# Which of the crystals with the spinel structure has the wanted elastic constant C11

13 crystals with the spinel structure. Looking for an elastic constant C11 of 243 GPa (within 7 GPa). One calculation per candidate, MACE-MPA-0 in MACE.

Each candidate already has a calculated mean nearest-neighbour distance. The values are below.

```
candidate  mean nearest-neighbour distance (Å)
Al2CuO4                                  1.937
Ga2CuO4                                  2.001
ZnCo2Se4                                 2.418
In2CuO4                                  2.098
CaFe2Se4                                 2.507
V2ZnSe4                                  2.489
ZnIn2O4                                  2.098
CaNi2Se4                                 2.528
PdRh2O4                                  2.078
CaY2Se4                                  2.850
ZnFe2Se4                                 2.419
Sc2ZnO4                                  2.071
MgIr2O4                                  2.051
```

Earlier results on crystals with the spinel structure: as the mean nearest-neighbour distance rises, the elastic constant C11 mostly falls. A larger mean nearest-neighbour distance usually means a lower elastic constant C11. This guides which candidate to try.

1. Started with Ga2CuO4. Got 186 GPa.
2. Under target, so smaller mean nearest-neighbour distance next. Candidate Al2CuO4, mean nearest-neighbour distance 1.937 Å. Result: 241 GPa.

The crystal we looked for is found. The search ends.